Searching among crystals of space group P2_1/m that contain sulfur for a chosen formation energy

In this example we have 8 crystals of space group P2_1/m that contain sulfur and want to find one whose formation energy is -0.7883 eV/atom, within 0.0050 eV/atom. The formation energy is calculated for one candidate at a time, using PBE+D3(BJ) in Quantum ESPRESSO 7.5. To guide the search, we use the mean atomic mass, which is already known for every candidate and is listed in the following table.

```
candidate	mean atomic mass (u)
CuSO3	29
SnSeS	77
AuSO3	55
NaHS	19
SbSI	94
In2SeS	85
BiSbS3	85
AgSO3	38
```

To choose among the candidates, we rely on earlier results for crystals of space group P2_1/m that contain sulfur. In those, a higher mean atomic mass has mostly been accompanied by a higher formation energy.

We begin with SnSeS, whose formation energy comes out as -0.4482 eV/atom. This is too high, so we next try a crystal with a lower mean atomic mass: NaHS, whose mean atomic mass is 19 u. It gives -0.7878 eV/atom. Since this result falls within the tolerance, we have found the crystal that matches -0.7883 eV/atom, after two runs.